Searching among crystals of space group R3m that contain sulfur for a target minimum direct gap

Among 11 crystals of space group R3m that contain sulfur, we search for one with a minimum direct gap of 2.3 eV within 0.1 eV, calculating each candidate separately with PBE+D3 in CP2K.

Earlier calculations give the following values of mean nearest-neighbour distance for the candidates.

| candidate | mean nearest-neighbour distance (Å) |
|---|---|
| HgPbS2 | 2.788 |
| Al2SeS | 2.390 |
| Cd2SeS | 2.579 |
| Zn2TeS | 2.421 |
| AuSbSeS | 2.435 |
| CuCSN | 1.477 |
| GaInS2 | 2.455 |
| In2SeS | 2.610 |
| Zn3Cd5SeS7 | 2.441 |
| Sb2Te2S | 2.935 |
| BiSb3S6 | 2.748 |

Earlier results for crystals of space group R3m that contain sulfur show that those with a larger mean nearest-neighbour distance mostly have a smaller minimum direct gap. This was used to guide the choice of the next candidate.

For the first candidate, Cd2SeS, the result is 0.7 eV.

The result is below the target, so we choose a crystal with a smaller mean nearest-neighbour distance, namely Al2SeS (2.390 Å). It gives 2.3 eV.

The search stopped here, since this crystal gives the required value within the tolerance.